Locating a crystal with a set defect formation energy among point defects in crystals that contain aluminium

This report covers a search among 10 point defects in crystals that contain aluminium for a defect formation energy of 3.06 eV within 0.30 eV. Each candidate is calculated separately with PBE in VASP. The candidates and their outward shifts of the neighbours, as obtained in earlier calculations, are listed here.

```
candidate,crystal structure,defect,mean outward shift of neighbours (Å)
AlGaIn2O6,P-6m2,"Ga-on-In antisite, cell of 30 atoms",-0.129
Al3Ga2InN6,Cm,"Al vacancy (site 2 of 3), cell of 23 atoms",0.210
AlInS3,R3c,"Al vacancy, cell of 29 atoms",0.094
Al4GaP5,R3m,"P-on-Al antisite (site 2 of 4), cell of 30 atoms",0.037
CrAl3O6,R3,"Al vacancy (site 1 of 3), cell of 39 atoms",0.172
Al3CuPt,P3m1,"Cu vacancy, cell of 29 atoms",-0.044
Al3In2SbAs4,R3m,"Al-on-As antisite (site 3 of 4), cell of 30 atoms",0.019
Al2GaInN4,P-42m,"In-on-Al antisite, cell of 32 atoms",0.218
AlFe2BiO6,R3,"Al-on-Fe antisite (site 1 of 2), cell of 40 atoms",-0.091
Al4CuPt,I422,"Al-on-Pt antisite, cell of 24 atoms",0.029
```

The choice of candidates follows a trend seen earlier for point defects in crystals that contain aluminium. Where the outward shift of the neighbours is larger, the defect formation energy is mostly higher as well.

1. Run 1: the Cu vacancy in Al3CuPt, 0.82 eV.
2. The result is too low. The Al-on-Pt antisite in Al4CuPt, with a larger outward shift of the neighbours (0.029 Å), follows and gives 2.34 eV.
3. A straight line through the last two results puts the target at an outward shift of the neighbours of about 0.064 Å. Of the remaining candidates, the P-on-Al antisite in Al4GaP5 (0.037 Å) is nearest. It gives 3.05 eV.

The value agrees with 3.06 eV within tolerance, which identifies this crystal as the one being searched for.